Which of 11 sheets that contain oxygen has an electron affinity of 2.764 eV, to within 0.100 eV? I answer it with LDA in Quantum ESPRESSO 7.5, one candidate after another. For the structures, I rely on relaxations done with rev-vdW-DF2 before the present calculations. From earlier calculations, the candidates have the following values of band gap.

| candidate | form | band gap (eV) |
|---|---|---|
| PdSeO3 | single layer | 1.02 |
| PbO | 3 layers | 1.66 |
| GePbO2 | 2 layers | 1.90 |
| PbHClO | single layer | 3.26 |
| SnO | single layer | 2.94 |
| SnPbO2 | 4 layers | 0.86 |
| GeSnO2 | single layer | 1.70 |
| CrBrO | 2 layers | 0.18 |
| ZnPtO2 | single layer | 0.62 |
| MoO3 | single layer | 1.62 |
| WBr2O2 | single layer | 0.57 |

For sheets that contain oxygen, earlier results show the electron affinity mostly falling as the band gap rises. I use this to pick the next candidate.

I start with SnPbO2, which gives 4.144 eV.

Too high, so I move to a larger band gap. GeSnO2 has 1.70 eV and comes out at 4.155 eV.

The result for GeSnO2 moves away from the target, against the rule of thumb, so the band gap is not all that counts. Since the result lies above the target, I pick SnO, whose band gap is larger at 2.94 eV. It gives 2.712 eV.

That is within the tolerance, so this is the crystal the search was for.